At which strain along [010] under uniaxial stress does ScHfGa2Mo2 (Amm2) attain a density of 9.10 g/cm³, within a tolerance of 0.01 g/cm³? Calculations with PET-OMAD-S in UPET 0.3.1 are used to answer this. Calculations are available only at the following settings: -3, -1.5, 0, +1.5 and +3 %.

Starting at 0 %, the value obtained is 8.99 g/cm³. At this stage the result is too low. It is known that stretching a crystal usually lowers its density. The search therefore moves to -1.5 %, where the calculated value is 9.05 g/cm³. A linear estimate based on the last two results places the target near -2.7 %. The run is made at the closest available setting, -3 %, and yields 9.10 g/cm³. The deviation from 9.10 g/cm³ is within the tolerance. The search is therefore complete after three runs.